The question for KScPb2O6 (Amm2) is which pressure puts its lattice parameter c at 6.084 Å, allowing 0.030 Å either way. We find out with PBEsol calculations in VASP. Calculations were possible only at 0, 4, 8 and 12 GPa.

Our first run is at 0 GPa, and it comes out at 6.140 Å.

The value so far is too high. Since pressure usually shortens the lattice parameters, the next setting should lie on the side that corrects this, so we try 8 GPa, which gives 5.921 Å.

With the target between the results at 0 GPa and 8 GPa, 4 GPa is the natural next choice. It gives 6.015 Å.

Between the neighbouring settings 0 GPa and 4 GPa, the result passes from one side of 6.084 Å to the other, yet neither value is within the tolerance. We therefore keep 0 GPa, which gives 6.140 Å. A straight line through the two results suggests that the target would be met at about 1.8 GPa.